Tuning the volume per atom of Si3Ge3N8 (C2) by share of Si replaced by Sn

For Si3Ge3N8 (C2) I look for the share of Si replaced by Sn that brings the volume per atom to 12.385 Å³ within 0.100 Å³. The runs are PBE calculations done in VASP. Calculations can be done at 0, 33.3, 66.7 and 100 % and at no other settings.

At 33.3 % the result is 11.583 Å³. That is too low, and one run does not show which way to go, so I make a second run at 66.7 %. It gives 12.451 Å³. With this value inside the tolerance, the search is complete after two runs. If I interpolate between the runs, exactly 12.385 Å³ falls at roughly 64.2 %.